Searching among crystals of three elements for a chosen effective hole mass

To find which of 10 crystals of three elements reaches an effective hole mass of 0.462 mₑ within 0.050 mₑ, candidates are calculated in turn with PBEsol in VASP 6.6.1. The table below gives the band gap of each candidate, taken from earlier calculations.

```
candidate,structure,band gap (eV)
Ca2PbO4,I4/mmm,1.448
Zn2TeSe,P2,0.424
Li4ZnP2,R-3m,0.734
Sc4InN5,C2/m,0.662
AlInS2,Pmn2_1,1.655
Li2SiN2,I4/mmm,0.722
B3AsP2,Cm,0.885
Zn3HgTe4,P3m1,0.379
Li3HF2,C2/c,6.126
Cd3PbSe4,R3m,0.899
```

Among crystals of three elements, a larger band gap has mostly gone together with a larger effective hole mass in earlier results, and the search uses this as a guide. For Zn3HgTe4, the first candidate, the result is 0.134 mₑ. To raise the value toward the target, we move to a larger band gap with Ca2PbO4, whose band gap is 1.448 eV. Its result is 1.303 mₑ. Joining the last two results with a straight line points to a band gap of about 0.679 eV. Among those still untried, Sc4InN5 (0.662 eV) is nearest, and its result is 0.510 mₑ. This is the crystal the search was looking for, so no further candidates need to be checked.